At which share of Cd replaced by Zn does K2Cd2O3 (P2_1/c) have a band gap of 0.768 eV, to within 0.030 eV? Calculations with PBE in Quantum ESPRESSO 7.5 are used to answer this. Before these calculations, all structures were relaxed with PBEsol. We can run the calculations at 0, 25, 50, 75 and 100 %, and at no other settings.

Starting at 75 %, the calculation gives 1.245 eV. That is too high, and one run does not show which way to go, so a second run follows at 50 %. It gives 1.065 eV.

Using a straight line through the two latest results gives about 9 %, and the run at 0 %, the nearest setting, gives 0.681 eV. Since 0 % and 50 % bracket the target, 25 % is tried next and gives 0.839 eV. At this point the search stops with no setting inside the tolerance. For the neighbours 0 % and 25 % the results enclose 0.768 eV, and the nearer one is 25 %, with 0.839 eV. Drawing a straight line between the two results gives about 14 % for the target.

Below, the runs described in this report are given in the order in which they were performed.

| share replaced (%) | band gap (eV) |
|---|---|
| 75 | 1.245 |
| 50 | 1.065 |
| 0 | 0.681 |
| 25 | 0.839 |